## Tuning the volume per atom of In2AsP (P-4m2) through the biaxial strain in the (110) plane

At which biaxial strain in the (110) plane does the volume per atom of In2AsP (P-4m2) come to 26.79 Å³, within 0.03 Å³? This is answered with calculations using LDA in SIESTA 5.4.2. At settings other than -0.8, 0, +0.8 and +1.6 %, no runs could be done.

We start at -0.8 %, which gives 26.23 Å³.

Up to this point the value was too low. It is known that stretching a crystal usually gives it more volume, so the search moved to +0.8 % and obtained 26.61 Å³.

A linear estimate from the last two runs puts the target at about +1.56 %, so the next run is at +1.6 %, the nearest setting available. It gives 26.79 Å³.

The difference from the target is within the tolerance, and the search was complete after three runs.

The table below lists all runs described above, in the order in which they were made.

| strain (%) | volume per atom (Å³) |
|---|---|
| -0.8 | 26.23 |
| 0.8 | 26.61 |
| 1.6 | 26.79 |